For SiGeO4 (Cc), we seek the biaxial strain in the (001) plane that brings the in-plane stress to -1.165 GPa, allowing a deviation of 0.100 GPa. The values come from GPAW 26.7.0 calculations with PBE. Calculations are available at -1.6, -0.8, +0.8 and +1.6 % and at no other settings.

A first calculation is made at +1.6 % and returns 1.076 GPa. The value so far is too high. Since more stretching needs more tensile stress, the next setting is -0.8 %, which gives -0.553 GPa. Drawing a straight line through the two latest points, one expects the target at roughly -1.70 %. At -1.6 %, the nearest setting available, the calculation gives -1.123 GPa. The target of -1.165 GPa is thereby met within the tolerance, after three runs in all.